This section describes how I searched 11 crystals that contain strontium for an effective electron mass of 0.086 mₑ (within 0.020 mₑ), computing the effective electron mass for each candidate in turn with PBEsol in VASP 6.6.1. For reference, the candidates and their band gap, known from earlier calculations, are:

| candidate | structure | band gap (eV) |
|---|---|---|
| Sr2TaAlO6 | C2/m | 3.587 |
| Sr3HfTi2O9 | P4/mmm | 1.773 |
| Sr2ZrPbO6 | Amm2 | 0.884 |
| Sr3Hf2TiO9 | P4/mmm | 1.842 |
| SrGa2Se4 | Cccm | 1.709 |
| Sr2H3NO6 | P-62m | 2.732 |
| SrMgGe | half-Heusler | 0.830 |
| SrPbF4 | R-3m | 4.475 |
| SrCaO2 | P-3m1 | 3.165 |
| SrCdF4 | P4/nmm | 3.690 |
| SrMgSe2 | R-3m | 2.147 |

In earlier results for crystals that contain strontium, the ones whose band gap is larger mostly have an effective electron mass that is larger. This trend, which I apply only within crystals that contain strontium, guided the choice.

For the first candidate, Sr2ZrPbO6, the calculation gives 0.268 mₑ. Since the result exceeds the target, the next candidate has a smaller band gap. I took SrMgGe (0.830 eV) and obtained 0.087 mₑ. That is within the tolerance of the target, and I stopped the search at this crystal.